# Searching crystals of space group I-4m2 for a target minimum direct gap

The aim is to identify one of 11 crystals of space group I-4m2 with a minimum direct gap of 1.4 eV, accurate to 0.1 eV, and B3LYP calculations in VASP 6.6.1 are carried out candidate by candidate. All crystals were first relaxed at the PBE level, and these structures were then used throughout.

The following table records the mean atomic mass, already known for every candidate.

| candidate | mean atomic mass (u) |
|---|---|
| Al5As2P3 | 37.8 |
| Cd3Te2S | 104.1 |
| Zn4CdS5 | 53.4 |
| LaTaSi2O8 | 42.0 |
| Ga5As2P3 | 59.1 |
| Zn3Te2S | 80.6 |
| ZnCdTeSe | 96.1 |
| Ti2CO2 | 27.9 |
| Mg3Te2S | 60.0 |
| LaTaGe2O8 | 49.4 |
| Zn4PbS5 | 62.9 |

Among crystals of space group I-4m2, earlier results indicate that a higher mean atomic mass mostly goes together with a smaller minimum direct gap, which served as a guide in selecting the next candidate.

Al5As2P3 is taken as the first candidate and yields 3.0 eV.

The value lies above the target, which points to a candidate whose mean atomic mass is higher. For Mg3Te2S, with 60.0 u, the result is 3.3 eV.

Against expectation, Mg3Te2S takes the search further from the target, showing that the mean atomic mass does not account for everything. As the result exceeds the target, the search turns to a crystal with a higher mean atomic mass, namely ZnCdTeSe (96.1 u), and obtains 1.4 eV.

This value matches the target of 1.4 eV within the tolerance, so this crystal is the one sought.